# Search of crystals of space group Immm for a given formation energy

Which of 11 crystals of space group Immm has a formation energy of -3.45 eV/atom, within 0.08 eV/atom? The formation energy is calculated with r2SCAN in VASP 6.6.1, one candidate at a time.

Values of mean nearest-neighbour distance for the candidates, taken from earlier calculations:

```json
[
  {"candidate": "AgW3", "mean nearest-neighbour distance (Å)": 2.6880},
  {"candidate": "MgCd2S3", "mean nearest-neighbour distance (Å)": 2.6620},
  {"candidate": "CrGe2Se3", "mean nearest-neighbour distance (Å)": 2.7128},
  {"candidate": "Zr3V2N5", "mean nearest-neighbour distance (Å)": 2.2109},
  {"candidate": "Ti3V2N5", "mean nearest-neighbour distance (Å)": 2.0834},
  {"candidate": "InSb", "mean nearest-neighbour distance (Å)": 3.0428},
  {"candidate": "Hf3V2N5", "mean nearest-neighbour distance (Å)": 2.1993},
  {"candidate": "Zr2Hf3N5", "mean nearest-neighbour distance (Å)": 2.2562},
  {"candidate": "Sc2InN3", "mean nearest-neighbour distance (Å)": 2.2444},
  {"candidate": "HfTi3O8", "mean nearest-neighbour distance (Å)": 1.9646},
  {"candidate": "HfTi4N5", "mean nearest-neighbour distance (Å)": 2.1283}
]
```

The choice is guided by earlier results for crystals of space group Immm: where the mean nearest-neighbour distance is larger, the formation energy is mostly higher as well.

Starting with CrGe2Se3 gives -0.30 eV/atom. Too high, hence a smaller mean nearest-neighbour distance. HfTi3O8, at 1.9646 Å, gives -3.48 eV/atom. The value falls inside the tolerance, so the search stops with this crystal.